### Finding the share of Si replaced by Al that gives CoSiGe (P4/nmm) the wanted density

The goal is a density of 6.52 g/cm³ for CoSiGe (P4/nmm), within 0.03 g/cm³. We vary the share of Si replaced by Al and calculate each setting with r2SCAN in GPAW 26.7.0. We can run the calculations only at 0, 25, 50, 75 and 100 %.

We start at 75 % and get 6.13 g/cm³. The result falls short, and a single run does not tell us which way to move. A run at 25 % gives 6.40 g/cm³. Fitting a straight line to the last two runs puts the target near 3 %. We take 0 %, the closest setting, which yields 6.51 g/cm³. That is within the tolerance, so no further runs are needed.